Which of 8 crystals of two elements reaches a density of 5.5 g/cm³, within 0.1 g/cm³? Each candidate is calculated in turn with SCAN in VASP.

The candidates and their known mean atomic mass are these:

```
candidate,structure,mean atomic mass (u)
SiGe3,P-6m2,61
BaCd,CsCl type,125
AlAs,Pa-3,51
SiGe,Pmc2_1,50
Ge5Sn3,Cm,90
YGa3,Cu3Au type,75
BN,wurtzite,12
SiGe,P-6m2,50
```

For crystals of two elements, earlier results show that a higher mean atomic mass mostly goes with a higher density, and this guides the choice.

First, SiGe (Pmc2_1) is calculated, giving 3.9 g/cm³. Since the result is too low, Ge5Sn3 is taken next, with its higher mean atomic mass of 90 u. It gives 5.5 g/cm³. This is the crystal in question, and no further candidates need be examined.